We want to find the isotropic strain that brings the shortest interatomic distance of BN (zinc blende) to 1.554 Å, give or take 0.002 Å, using r2SCAN in the unnamed code. Runs can be done at -3, -2.5, -2, -1.5, -1, -0.5 and 0 %, but not at any setting in between or beyond.

At 0 %, the first result is 1.563 Å. The current result is too high. Given that stretching the lattice lengthens the bonds, the setting -1 % is the sensible next step, and it yields 1.547 Å. A linear estimate from the last two runs points to about -0.56 %. We use -0.5 %, the nearest setting we can run, and obtain 1.555 Å. That falls close enough to 1.554 Å, and the search is done.